The question is at which biaxial strain in the (0001) plane the volume per atom of ZnCd2Te2Se (P3m1) reaches 30.6 Å³, within 0.1 Å³. Calculations with PET-OMAD-S in UPET answer it. Calculations are available only at -0.75, 0, +0.75 and +1.5 %.

A first calculation at 0 % gives 30.1 Å³. It is known that stretching a crystal usually gives it more volume. As the current value is too low, the next run uses +1.5 % and gives 30.6 Å³. The result meets the target of 30.6 Å³ within the tolerance, so the search stops here.